Screening crystals of space group P4/mmm for a target effective electron mass

Among 10 crystals of space group P4/mmm, I look for one with an effective electron mass of 0.90 mₑ, within 0.02 mₑ, calculating one candidate at a time with optB88-vdW in VASP. The structures come from an earlier relaxation with PBEsol, not with the method used here.

We already have the minimum direct gap for every candidate from earlier calculations. They are:

| candidate | minimum direct gap (eV) |
|---|---|
| LaYAl2O6 | 3.64 |
| LaH2F | 2.25 |
| K2PdCl4 | 1.50 |
| LuYAl2O6 | 3.69 |
| Rb2PdCl4 | 1.60 |
| BaCaTi2O6 | 2.10 |
| YScAl2O6 | 2.54 |
| ScH2F | 2.21 |
| Mg2Cd2SO3 | 1.64 |
| BaHfAl2O6 | 2.59 |

Among crystals of space group P4/mmm, a larger minimum direct gap mostly goes with a smaller effective electron mass, according to earlier results. That guides which candidate I try.

LaYAl2O6 goes first, at 0.54 mₑ. Since the result lies below the target, I pick BaHfAl2O6, whose minimum direct gap is smaller at 2.59 eV. It gives 0.57 mₑ. That is too low, so I take a crystal with a smaller minimum direct gap next: Mg2Cd2SO3, whose minimum direct gap is 1.64 eV. It gives 0.18 mₑ. The value for Mg2Cd2SO3 moves away from the target, which shows that the minimum direct gap is not the whole story. Since the result lies below the target, I pick K2PdCl4, whose minimum direct gap is smaller at 1.50 eV. It gives 0.92 mₑ. It falls within the tolerance, so this crystal is the one, found after four runs.